# Search for a target electron affinity among sheets that contain germanium

The question is which of 10 sheets that contain germanium has an electron affinity of 4.22 eV, within 0.07 eV. The electron affinity is calculated with r2SCAN+rVV10 in VASP, one candidate at a time. The atomic positions and cell shapes had been optimized beforehand with PBE+D3(BJ).

The band gap of each candidate is known from earlier calculations and is listed in the following table.

```
candidate          form  band gap (eV)
CrGeTe3        2 layers           0.52
GeAsSe         2 layers           1.96
NaGeI3         2 layers           2.86
SiGe2P3        2 layers           1.05
GeSnSe4    single layer           0.44
GeSn2Se6   single layer           0.60
GeSn3Se8   single layer           0.63
CdGeI4         3 layers           2.18
GeSnS4         3 layers           1.10
GeS2       single layer           1.83
```

The choice was guided by earlier results for sheets that contain germanium, in which a larger band gap usually accompanied a smaller electron affinity. The first candidate is CdGeI4, whose electron affinity comes out as 3.87 eV. As the value is below the target, GeS2 is chosen next for its smaller band gap of 1.83 eV, and it gives 4.06 eV. This is too low, so a crystal with a smaller band gap is taken next: GeSnS4, with a band gap of 1.10 eV. It gives 5.65 eV. The search ended without a match. Taken together, the results and the rule that guided the search place the sought crystal at a band gap between 1.10 eV and 1.83 eV, yet none of the remaining candidates falls within that interval. The closest value obtained was that of GeS2, at 4.06 eV.